Selection of single layers by in-plane Young's modulus

Question: which of 12 single layers has an in-plane Young's modulus of 37.1 N/m, within 2.0 N/m? Method: SevenNet-l3i5 in SevenNet 0.13.0, one candidate per run. The table lists the mean nearest-neighbour distance of each candidate, taken from earlier calculations.

```
candidate	mean nearest-neighbour distance (Å)
AlB2N3	1.523
VS2	2.355
ZrTe2	2.925
BaIBr	3.347
GeSe	2.512
VCrCl6	2.363
ZrS2	2.581
GeSb2Te4	2.984
PbO2	2.240
HfS2	2.552
ZrSe2	2.716
PtTe2	2.710
```

Earlier results for single layers show that a larger mean nearest-neighbour distance mostly goes with a lower in-plane Young's modulus. This guides the choice of candidates.

The first candidate is HfS2. Its in-plane Young's modulus comes out at 68.3 N/m.

This is too high. A crystal with a larger mean nearest-neighbour distance is next: ZrTe2, with 2.925 Å. It gives 31.9 N/m.

Too low. ZrSe2 is chosen next for its smaller mean nearest-neighbour distance of 2.716 Å. The result is 50.2 N/m.

Search closed without a match after three runs. The results so far and the search rule put the wanted mean nearest-neighbour distance between 2.716 Å and 2.925 Å. No untried candidate has a mean nearest-neighbour distance in that interval. The closest result was that of ZrTe2, at 31.9 N/m.